### Search among crystals of space group P3m1 for a specified density

The aim of this search is to identify, among 15 crystals of space group P3m1, one whose density equals 4.11 g/cm³ to within 0.10 g/cm³. Each candidate was calculated individually with GPAW at the LDA level.

The candidates and their known mean atomic mass are as follows.

| candidate | mean atomic mass (u) |
|---|---|
| LaYSe3 | 92.95 |
| Ga4SeS3 | 56.76 |
| Al6As5P | 47.29 |
| Ga2InAs3 | 79.84 |
| CuSbPCl | 62.93 |
| CaGeBH | 31.13 |
| Si3Ge5Pb3C | 90.08 |
| VMoSiC | 46.75 |
| Cu8SeS7 | 50.73 |
| ScAl2GaN4 | 28.08 |
| Si3Ge3Sn2 | 67.45 |
| Al2BP3 | 26.28 |
| AlIn2Sb3 | 103.65 |
| GaBPN | 31.38 |
| WMoSi2C4 | 48.00 |

Earlier results for crystals of space group P3m1 show that those with a higher mean atomic mass mostly have a higher density, and this trend was used to guide the choice of candidates.

For Si3Ge5Pb3C, taken first, the result is 6.42 g/cm³. Since the result is too high, a candidate with a lower mean atomic mass was selected, namely VMoSiC (46.75 u), which gives 6.77 g/cm³. For VMoSiC, the value departs from the target instead of approaching it. The mean atomic mass alone therefore does not account for the trend. Being above the target, this result points to a lower mean atomic mass. Al2BP3, with 26.28 u, was therefore calculated next and gives 2.55 g/cm³. A straight line through the last two results puts the target at a mean atomic mass of about 33.85 u. Of the remaining candidates, GaBPN comes closest (31.38 u), and it gives 4.48 g/cm³. Joining the last two points by a straight line suggests a mean atomic mass of roughly 30.40 u. We therefore calculated CaGeBH (31.13 u), the closest of those left, obtaining 4.09 g/cm³. The search thus ends with this crystal, whose value agrees with the target of 4.11 g/cm³ within the tolerance.